Determination of the biaxial strain in the (001) plane at which SiSn (Cm) attains a target density

It was to be determined at which biaxial strain in the (001) plane the density of SiSn (Cm) comes to 4.556 g/cm³ within 0.008 g/cm³. Calculations were performed with MACE at the MACE-MPA-0+D3(BJ) level. For this search, computations are limited to the settings -1, 0, +1 and +2 %.

Initially, 0 % was used, and 4.617 g/cm³ was obtained. So far the result is too high. It is known that stretching a crystal usually lowers its density. Accordingly, +2 % is chosen as the next setting, and 4.534 g/cm³ is obtained. According to a straight line through the last two runs, the target lies at about +1.5 %. The closest setting available, +1 %, gave 4.576 g/cm³. The target of 4.556 g/cm³ is bracketed by the results for +1 % and +2 %, two neighbouring settings, yet it is not met within the tolerance by either. Of the two, +1 % comes closest, with 4.576 g/cm³. If a straight line is drawn between the results, the target is reached at about +1.5 %.